The question is which of 9 crystals that contain carbon has a formation energy of -1.18 eV/atom, within 0.06 eV/atom. The formation energy is calculated with PBE in SIESTA 5.4.2, one candidate at a time.

The candidates and their volume per atom, as known from earlier calculations, are set out below.

| candidate | volume per atom (Å³) |
|---|---|
| TaVCN (P4/mmm) | 10.06 |
| ZrHf5C2N4 (P-3m1) | 12.21 |
| Hf2Nb3CN4 (Immm) | 11.41 |
| W3P2C (R32) | 13.38 |
| Ti7CrCN3 (C2) | 12.58 |
| Ta4Ge3C (Pm) | 16.60 |
| TaSiC2 (R3m) | 12.52 |
| Mo3SiC4 (P-43m) | 12.43 |
| ZrTaCN (P4/mmm) | 11.81 |

For crystals that contain carbon, earlier calculations indicate that the formation energy is mostly higher where the volume per atom is larger. The search made use of this.

1. A calculation for Mo3SiC4, the first candidate, yields 0.42 eV/atom.
2. As the value is above the target, Hf2Nb3CN4 is chosen next for its smaller volume per atom of 11.41 Å³, and it gives -1.35 eV/atom.
3. A straight line through the last two results puts the target at a volume per atom of about 11.51 Å³. Of the remaining candidates, ZrTaCN comes closest with 11.81 Å³, and it gives -1.14 eV/atom.

Its result meets the target of -1.18 eV/atom within the tolerance, which identifies it as the crystal sought.